Take 10 crystals that contain hafnium. We're looking for an effective electron mass of 0.783 mₑ, to within 0.030 mₑ. We compute one candidate at a time, with mBJ in VASP 6.6.1. The structures weren't relaxed with the same method. That was done beforehand with PBEsol.

We already know the minimum direct gap of each candidate from earlier calculations. Here they are.

| candidate | minimum direct gap (eV) |
|---|---|
| HfGe5N8 (R-3m) | 2.1 |
| MgHfO3 (I4/mcm) | 4.4 |
| HfZn4SiO8 (I-4) | 4.6 |
| Hf2SiGeO8 (P-4m2) | 4.8 |
| HfSi3O8 (C222) | 6.3 |
| HfTi3O8 (C222) | 3.3 |
| Hf2SiGeO8 (I-4) | 6.5 |
| Hf2SiGeO8 (Cmm2) | 4.7 |
| HfGeO4 (Cmmm) | 3.5 |
| ZrHf2O6 (C222) | 6.4 |

Here is a useful trend. Among crystals that contain hafnium, when the minimum direct gap is larger, the effective electron mass is mostly larger too. Earlier results show this. We follow it.

Start with HfGeO4. It comes out at 0.431 mₑ. The value is too low, so we move to a larger minimum direct gap. We take Hf2SiGeO8 (Cmm2) (4.7 eV) and get 0.779 mₑ. That matches 0.783 mₑ. This is the one. It took two runs.